## Finding the share of Mg replaced by Cd at which MgO (rock salt) reaches a target lattice parameter a

At which share of Mg replaced by Cd does the lattice parameter a of MgO (rock salt) come to 4.54 Å, within 0.03 Å? This is determined with revTPSS in VASP. Computations were restricted to 0, 25, 50, 75 and 100 %.

The first run, at 75 %, gives 4.65 Å. Too high, but with one run the direction is unknown. A second run at 50 % gives 4.55 Å. This lies within tolerance, so the search stops after two runs.